At what share of Ba replaced by Sr does BaFeO3 (cubic perovskite) reach a density of 6.82 g/cm³, within 0.05 g/cm³? I addressed this with a series of PBEsol calculations in the unnamed plane-wave code. Calculations can be carried out only at the following settings: 0, 33.3, 66.7 and 100 %.

The initial calculation at 100 % resulted in 5.87 g/cm³. My first run, at an end of the range of settings, fell short of the target. With every remaining setting on one side of it, I continued with 33.3 % and obtained 6.52 g/cm³.

A straight line through the last two runs reaches the target at about 3 %. The nearest available setting is 0 %, which gave 6.82 g/cm³. This lies within the tolerance around the target of 6.82 g/cm³, so I ended the search after three runs.